# Adjusting share of Hf replaced by Zr to bring HfN (rock salt) to a target lattice parameter a

Aim of these runs: find the share of Hf replaced by Zr at which the lattice parameter a of HfN (rock salt) comes to 4.5388 Å within 0.0030 Å. Method: r2SCAN, program: the unnamed code. My calculations are restricted to 0, 25, 50, 75 and 100 %, so the answer has to come from those runs.

Run 1, at 75 %, gives 4.5708 Å. The value is above the target, but one point is not enough to know which way to go. At 100 % I get 4.5858 Å.

The linear estimate from the last two runs is about 22 %. Nearest setting available: 25 %. Result: 4.5404 Å. That is inside the tolerance, and I need no further runs.